Matching the density of states near the Fermi level of YHf2Ta (Pmm2) to a target through the biaxial strain in the (001) plane

Question: which biaxial strain in the (001) plane gives YHf2Ta (Pmm2) a density of states near the Fermi level of 1.03 states/eV per atom, to within 0.01 states/eV per atom? Runs with VASP 6.6.1 at the PBE level settle it. The possible settings are -2.4, -1.6, -0.8 and 0 %, and no others.

The first run, at 0 %, gives 0.97 states/eV per atom.

With the first run at an extreme setting and its value too low, the search can only continue to one side. -1.6 % gives 1.03 states/eV per atom.

That is within tolerance, so no further run is needed. The search took two runs.